Task: find which of 11 crystals that contain selenium has a mean nearest-neighbour distance of 2.4659 Å, within 0.0400 Å. Mean nearest-neighbour distance calculated one candidate at a time with r2SCAN in VASP. Table of candidates with mean atomic mass, known in advance:

```
candidate,mean atomic mass (u)
SiSe2 (I-42d),62
AgPSe2 (C2/m),74
Zn3SeS2 (P3m1),57
Mg4Ga2Ag2Se3S5 (P1),53
NaInSe2 (R-3m),74
NaSeCN (R3m),32
MnSeO3 (Pnma),36
ZrHfSe2S2 (C2),82
Zn6Te4SeS (C222),84
Mg4CdSe2S3 (R3m),46
Hg6Te5Se (P2/m),160
```

The choice of candidates relies on earlier results for crystals that contain selenium, in which a higher mean atomic mass has mostly come with a larger mean nearest-neighbour distance.

Began with AgPSe2, which gives 2.3817 Å.

This is too low, so the next candidate has a higher mean atomic mass: ZrHfSe2S2, with 82 u. It gives 2.4308 Å.

That meets the target of 2.4659 Å, so this crystal is the one looked for. Stopped after two runs.